Solving for the biaxial strain in the (001) plane at which Ga7SbAs6 (I-4m2) reaches a target mean nearest-neighbour distance

The question is at which biaxial strain in the (001) plane the mean nearest-neighbour distance of Ga7SbAs6 (I-4m2) reaches 2.507 Å. A tolerance of 0.001 Å is allowed. Calculations with GFN1-xTB in tblite answer it. Only the following settings can be computed: -1.6, -0.8, 0, +0.8 and +1.6 %.

We start at 0 %. The result is 2.514 Å.

The value so far is too high. We know that stretching a crystal usually moves its atoms apart. The next setting is therefore −0.8 %. It gives 2.507 Å.

2.507 Å is close enough to 2.507 Å. The search ends at −0.8 %, after two runs.